Among 10 crystals of three elements, which reaches a mean nearest-neighbour distance of 1.936 Å to within 0.040 Å? SIESTA calculations with AM05, one candidate at a time, will tell. The candidates and their known mean atomic mass:

| candidate | mean atomic mass (u) |
|---|---|
| Na2GeO3 (Cmc2_1) | 27.8 |
| Si2Ge3Pb (I-4m2) | 80.2 |
| LaPd2P2 (I4/mmm) | 82.7 |
| TiCo4Mo (F-43m) | 63.3 |
| KMgAs (P6_3mc) | 46.1 |
| BaLa2Cl8 (C2/m) | 63.5 |
| In2Au2C3 (R3m) | 94.2 |
| Cu4SO (P-43m) | 50.4 |
| KBrO3 (P2_1/m) | 33.4 |
| InAg9Sn2 (P-6m2) | 110.3 |

Among crystals of three elements, a higher mean atomic mass has mostly gone with a larger mean nearest-neighbour distance in earlier results, and the search uses this.

First run: Si2Ge3Pb, giving 2.486 Å. The value exceeds the target, so the next candidate has a lower mean atomic mass. KMgAs, at 46.1 u, gives 2.879 Å. With KMgAs the result moved the wrong way, which shows that the mean atomic mass does not account for everything. Since that is too high, Na2GeO3, with a lower mean atomic mass of 27.8 u, is next. Result: 1.952 Å. This is the crystal that was looked for. Total: three runs.